The task is to find, among 13 crystals that contain beryllium, a crystal whose density is 4.7 g/cm³ to within 0.1 g/cm³. The density is computed with PET-OMat-S+D3(BJ) in UPET, one crystal after another.

As a guide we use the mean atomic mass, known for all candidates and listed below.

| candidate | structure | mean atomic mass (u) |
|---|---|---|
| Be3CdSe4 | P-43m | 56.92 |
| ZnBe5Cd3Hg3S12 | P31m | 59.76 |
| BeWO4 | F-43m | 42.81 |
| BeBrCl | Pban | 41.46 |
| Be2Cd3Se4S | I-4m2 | 70.32 |
| MgBe2As2 | P-3m1 | 38.43 |
| BeS | zinc blende | 20.54 |
| BeSO4 | I-4 | 17.51 |
| Be3B2O6 | P4_2/mnm | 13.15 |
| BeCd2Te2Se | P3m1 | 94.67 |
| BeCdTeSe | Pmm2 | 82.00 |
| BeGa2O4 | P2_1/m | 30.35 |
| Zn2BeSeS2 | P3m1 | 47.14 |

Earlier results for crystals that contain beryllium show that those with a higher mean atomic mass mostly have a higher density. We use this to decide which candidate to try next. The first calculation, for BeSO4, gives 2.5 g/cm³. With the value too low, the next choice is Be2Cd3Se4S, which has a higher mean atomic mass of 70.32 u and gives 5.2 g/cm³. Drawing a straight line through the last two results, we expect the target at a mean atomic mass of roughly 60.54 u. We take ZnBe5Cd3Hg3S12 (59.76 u) and obtain 5.0 g/cm³. A linear estimate from the last two points suggests a mean atomic mass near 43.92 u. The closest remaining candidate is BeWO4, at 42.81 u, which gives 3.5 g/cm³. Fitting a straight line to the last two results points to a mean atomic mass of about 56.37 u. The nearest candidate left is Be3CdSe4 with 56.92 u, and we find 4.9 g/cm³. From the last two results, a linear estimate gives a mean atomic mass of about 54.90 u. Among the crystals not yet calculated, Zn2BeSeS2 is closest with 47.14 u. Its result is 4.2 g/cm³. So the search finds nothing. Taken together, the results and the search rule say the mean atomic mass of the wanted crystal should lie between 47.14 u and 56.92 u. When we check the candidates still left, none lies in that range. For the record, the best result was 4.9 g/cm³, for Be3CdSe4.